The question to be answered is at which biaxial strain in its plane the band gap of W3Se2S4 (single layer) reaches 1.93 eV, within 0.04 eV. It is answered by calculations with PBEsol in PySCF. Prior to these calculations, each crystal structure was relaxed with r2SCAN. Calculations can be carried out at the following settings only: -1.2, 0, +1.2 and +2.4 %.

At 0 %, the calculation yields 1.71 eV. The value falls short of the target, but one run does not show which way to go. A further run at +1.2 % is made, and 1.40 eV is obtained.

Drawing a straight line through the two most recent results places the target at about −0.9 %. The calculation is carried out at −1.2 %, the setting closest to this, giving 1.93 eV. This is within the tolerance, and the search is ended.